This search asks which of 10 crystals that contain sulfur has a density of 4.772 g/cm³, within 0.090 g/cm³. We calculate the density with PBE in VASP, one candidate at a time. The following table gives the known mean atomic mass for all candidates.

```
candidate	structure	mean atomic mass (u)
VS3	Pm-3n	36.78
BeS	I4_1md	20.54
Zn3Se2S	P3m1	64.36
Hf3SnS4	I4/mmm	97.80
Ga2SiS	P-4m2	49.90
InGe3S2	I4/mmm	66.14
V2SiS3	P4mm	37.69
ScPbS4	F-43m	63.40
Ge3S	Pm-3n	62.49
BeCdS4	P-43m	41.61
```

Earlier results for crystals that contain sulfur show that those with a higher mean atomic mass mostly have a higher density. This guides the choice among the candidates.

For Hf3SnS4, the first candidate, the calculation yields 6.572 g/cm³. To bring the value down, the next candidate is Zn3Se2S, with a lower mean atomic mass of 64.36 u. It gives 4.756 g/cm³. With this result inside the tolerance, the search is complete.